This section determines the biaxial strain in the (10-10) plane that brings the volume per atom of TiS (NiAs type) to 14.510 Å³ within 0.020 Å³. The calculations use r2SCAN+rVV10 in VASP. We can run the calculation only at -2.4, -1.6, -0.8 and 0 %.

The search opens with a run at 0 %. It yields 14.743 Å³. So far the value is too high. Given that stretching a crystal usually gives it more volume, the search turns to −0.8 %, where the calculation yields 14.626 Å³. The last two runs, joined by a straight line, point to roughly −1.59 %. We choose −1.6 %, the nearest available setting, and find 14.509 Å³. This meets the target 14.510 Å³ within the tolerance and ends the search after three runs.